There are 10 crystals of two elements. We need one with a density of 5.34 g/cm³ within 0.10 g/cm³. Each candidate is run separately with PBE in VASP 6.6.1.

The table lists the known mean atomic mass of each candidate.

```
candidate,mean atomic mass (u)
CaCu2 (I4/mmm),56
BiF3 (P6_3/mmc),66
BaCd (CsCl type),125
RhSe2 (Pa-3),87
AlSn (WC type),73
Fe3C2 (I4/mmm),38
ErZn5 (P6/mmm),82
Ge3As4 (Fd-3m),74
BN (rock salt),12
CdAg (P-3m1),110
```

For crystals of two elements, earlier results show a trend: those with a higher mean atomic mass mostly have a higher density. The search uses this.

1. We start with CaCu2. Result: 4.98 g/cm³.
2. Too low, so we look for a higher mean atomic mass. AlSn has 73 u. It gives 4.76 g/cm³.
3. AlSn breaks the rule of thumb. Its result is further from the target, so the mean atomic mass alone is not enough. The search continues. With the value too low, the next choice is ErZn5, whose mean atomic mass of 82 u is higher. The calculation gives 7.83 g/cm³.
4. A linear estimate puts the target at about 75 u in mean atomic mass. The nearest candidate left is Ge3As4, with 74 u. Result: 5.31 g/cm³.

This is the crystal that was looked for. The search ends after four runs.